We have 9 crystals that contain magnesium and want one with an effective electron mass of 0.215 mₑ, within 0.010 mₑ. The effective electron mass is calculated for one candidate at a time, with PBE using GPAW. Before these calculations, the structures had been relaxed with another method, PBEsol. Earlier calculations already give the minimum direct gap of each candidate, as listed in the table below.

| candidate | structure | minimum direct gap (eV) |
|---|---|---|
| Mg3Zn3Se5S | P3m1 | 1.821 |
| MgSc2In2CdO8 | Pm | 1.830 |
| MgZnH3F | Amm2 | 2.234 |
| MgZn2CdO4 | P3m1 | 0.476 |
| Mg4SiSnO8 | P3m1 | 3.041 |
| MgZn3O4 | P3m1 | 1.218 |
| MgZnAl4O8 | F-43m | 4.523 |
| Mg3Zn2CdSe6 | P31m | 1.590 |
| Mg2GeSnN4 | Pc | 1.879 |

In earlier results for crystals that contain magnesium, the minimum direct gap and the effective electron mass have mostly risen together, so that a larger minimum direct gap usually means a larger effective electron mass. We follow this pattern when choosing the next candidate. First we calculate MgZnAl4O8 and obtain 0.365 mₑ. This is too high, so a crystal with a smaller minimum direct gap comes next: Mg4SiSnO8, with 3.041 eV. It gives 0.427 mₑ. The result for Mg4SiSnO8 moved away from the target, against the rule of thumb. So the minimum direct gap is not all that counts. The search continues. Since the last result was too high, a candidate with a smaller minimum direct gap was taken. For MgZn3O4 (1.218 eV), 0.209 mₑ was obtained. This crystal therefore meets the target, and the search stops after three runs.